# Finding the right share of In replaced by Pb for a chosen lattice parameter a in Al2In (CdI2 type)

The goal is a lattice parameter a of 3.22 Å for Al2In (CdI2 type), give or take 0.01 Å. The question is what share of In replaced by Pb gets there. We use PBE calculations in VASP 6.6.1 to find out. Runs were possible at a fixed set of settings only. These were 0, 25, 50, 75 and 100 %.

A first calculation at 75 % gives 3.24 Å. That is too high. One run does not show which way to go, so we try 50 %. It gives 3.22 Å. The target is reached, and the search ends after two runs.